Finding the biaxial strain in the (001) plane that gives ZrPtGe (half-Heusler) a chosen mean nearest-neighbour distance

For ZrPtGe (half-Heusler), the question is which biaxial strain in the (001) plane gives a mean nearest-neighbour distance of 2.6585 Å within 0.0010 Å. It is answered with PET-OMat-S calculations, run in UPET. Calculations can be run only at the settings -4.5, -3, -1.5 and 0 %, so the answer has to be taken from among these values.

The first run, at −3 %, gives 2.6663 Å. Here the value is too high, and stretching a crystal usually moves its atoms apart. This points to −4.5 % as the next setting, which yields 2.6585 Å. The target, 2.6585 Å, is reached within the tolerance, so the search ends.